**Tuning of the density of CaCN2 (R-3m) by pressure**

For CaCN2 (R-3m), the pressure giving a density of 2.40 g/cm³ within 0.01 g/cm³ is located with PBEsol calculations in Quantum ESPRESSO 7.5. Calculations can be carried out only at 0, 2, 4, 6 and 8 GPa.

Starting at 0 GPa, the result is 2.34 g/cm³. It is known that pressure raises the density. With the current value too low, 4 GPa was therefore chosen next, and 2.46 g/cm³ was obtained.

A linear estimate from the last two runs puts the target near 2.0 GPa. At 2 GPa, the closest setting available, 2.40 g/cm³ is obtained. Since the target is reached within the tolerance, the search is complete.